The question was at which strain along [001] under uniaxial stress the mean nearest-neighbour distance of BaSrZr2O6 (Imm2) would reach 2.2158 Å, within 0.0009 Å. Calculations with r2SCAN in VASP 6.6.1 were used to answer it. Calculations could be performed at -1.2, 0, +1.2 and +2.4 %, and at these settings alone.

Starting at 0 %, the calculation gave 2.2048 Å. The value obtained so far was too low. Since stretching a crystal usually moves its atoms apart, the next run used +1.2 %, which gave 2.2099 Å. A straight line through the two most recent runs met the target at roughly +2.6 %. Since +2.4 % was the nearest available setting, it was taken next. It gave 2.2154 Å. The result was therefore close enough to the target of 2.2158 Å, and no further runs were made.